### The substitution energy of nitrogen-doped crystals that contain oxygen: locating a crystal with a wanted value

Among 8 nitrogen-doped crystals that contain oxygen, the one with a substitution energy of 3.2 eV is to be found, to within 0.1 eV. The candidates are calculated one at a time in Quantum ESPRESSO 7.5 with LDA. For each candidate, the change in volume per atom has been calculated before. The values are as follows.

| candidate | crystal structure | defect | change in volume (%) |
|---|---|---|---|
| Cu2O | Pn-3m | N-doped, cell of 24 atoms | -0.435 |
| SrNbO3 | P4/mbm | N-doped, cell of 30 atoms | 0.118 |
| NbAlO4 | Cmmm | N-doped, cell of 24 atoms | 0.649 |
| VO2 | P4_2/mnm | N-doped, cell of 24 atoms | 0.387 |
| ZrTiPb2S2O4 | I4mm | N-doped, cell of 30 atoms | -5.465 |
| HfSn3O8 | C2/m | N-doped, cell of 24 atoms | 0.972 |
| SrO | rock salt | N-doped, cell of 32 atoms | 0.577 |
| Zr3HfO8 | Pmm2 | N-doped, cell of 24 atoms | 0.601 |

Earlier results for nitrogen-doped crystals that contain oxygen show that those with a larger change in volume per atom mostly have a higher substitution energy. This is used to guide the choice of the next candidate. The first candidate is N-doped SrO, for which a substitution energy of 5.7 eV is obtained. The value is too high. The next candidate is therefore N-doped ZrTiPb2S2O4, whose change in volume per atom of -5.465 % is smaller, and 2.5 eV is found for it. A larger change in volume per atom should bring the value up, so N-doped Cu2O is chosen, with -0.435 %. Its result is 2.4 eV. With N-doped Cu2O, the search has moved away from the target, contrary to the rule of thumb. Change in volume per atom is thus only a rough guide, and further candidates are tried. A larger change in volume per atom should bring the value up, so N-doped VO2 is chosen, with 0.387 %. Its result is 3.1 eV. The crystal that was sought has thus been found.